Which of 10 antimony-doped crystals that contain nitrogen has a change in volume per atom of 2.149 %, within 0.100 %, is examined here with SevenNet-0 in SevenNet, the change in volume per atom being calculated for one candidate at a time.

For each candidate, the distance to the site's neighbours obtained in earlier calculations is given in the table below.

```
candidate  crystal structure                      defect  mean distance to neighbours (Å)
ZrN                rock salt  Sb-doped, cell of 32 atoms                           2.5027
Ge3N4                  I-43d  Sb-doped, cell of 28 atoms                           2.0558
TaNbVN3                 P3m1  Sb-doped, cell of 24 atoms                           2.4089
Si3N4                 P6_3/m  Sb-doped, cell of 28 atoms                           1.9922
SiGeN2O                   Cm  Sb-doped, cell of 30 atoms                           2.0160
WN                  wurtzite  Sb-doped, cell of 36 atoms                           2.3108
Si3Ge3N8                 P-6  Sb-doped, cell of 28 atoms                           2.0066
CuPN2                  I-42d  Sb-doped, cell of 40 atoms                           2.0632
Li5GaTeN2             P4/mmm  Sb-doped, cell of 36 atoms                           2.8873
W2MoN3                  P3m1  Sb-doped, cell of 48 atoms                           2.1978
```

The choice of candidates was guided by earlier results for antimony-doped crystals that contain nitrogen, according to which those with a larger distance to the site's neighbours mostly show a smaller change in volume per atom.

For Sb-doped SiGeN2O, the first crystal calculated, the change in volume per atom comes out as 4.509 %. The result lies above the target. Accordingly, Sb-doped TaNbVN3, whose distance to the site's neighbours of 2.4089 Å is larger, is calculated next and gives 2.212 %. This crystal meets the target within the tolerance and is thus the one being looked for.